Choice of the biaxial strain in the (100) plane for a wanted minimum optical phonon frequency in MgGeO3 (Cmcm)

The minimum optical phonon frequency of MgGeO3 (Cmcm) is to be brought to 121.81 cm⁻¹, within 0.10 cm⁻¹. The required biaxial strain in the (100) plane is found by runs with PBEsol, done in the unnamed plane-wave code. Available settings: -1, -0.5, 0, +0.5 and +1 %. No other settings can be run.

The first run is made at 0 %. It gives 121.26 cm⁻¹. This result is too low. To find the direction, a second run is needed. At −1 %, it gives 121.86 cm⁻¹.

This lies within the tolerance of the target. The search is finished after two runs. Interpolated between runs, the exact value 121.81 cm⁻¹ would lie at about −0.917 %.